Tuning the density of MnAl2FeSn2 (P-4m2) through the biaxial strain in the (001) plane

The aim is to find the biaxial strain in the (001) plane at which MnAl2FeSn2 (P-4m2) has a density of 7.054 g/cm³, to within 0.020 g/cm³. The runs use AM05 in VASP 6.6.1. Only a fixed set of settings can be run here: -3.6, -2.4, -1.2 and 0 %.

The search begins at 0 %, with a result of 6.733 g/cm³. We are too low at the moment. Since stretching a crystal usually lowers its density, -2.4 % is the sensible next step. It comes out at 6.949 g/cm³. The last two runs, joined by a straight line, point to about -3.6 %. So the next run is at -3.6 %, the nearest setting available, and it gives 7.066 g/cm³. Good enough. The search is finished.